The aim is to find the biaxial strain in the (0001) plane at which SiC (P3m1) has a maximum zone-centre phonon frequency without LO shift of 997.30 cm⁻¹, within 2.00 cm⁻¹. The runs use r2SCAN in the unnamed plane-wave code. Calculations are available only at -2.4, -1.2, 0, +1.2 and +2.4 %.

The search starts at 0 %. This gives 970.24 cm⁻¹. This is too low. One run does not show which way to go. A second run is made at -2.4 %. It gives 998.31 cm⁻¹. This is within the tolerance, and the search ended.